I want the volume per atom of Ga3Sb2As (P3m1) to come to 26.604 Å³, within 0.060 Å³, and I search for the biaxial strain in the (0001) plane that achieves this with LDA calculations in GPAW 26.7.0. Runs are available at 0, +1, +2 and +3 % and at no other setting.

Starting at 0 %, I obtain 25.860 Å³. The value so far is too low. Since stretching a crystal usually gives it more volume, I know which side to search on, and I try +2 % next. It gives 26.624 Å³. This meets the target of 26.604 Å³ within the tolerance, and the search stops.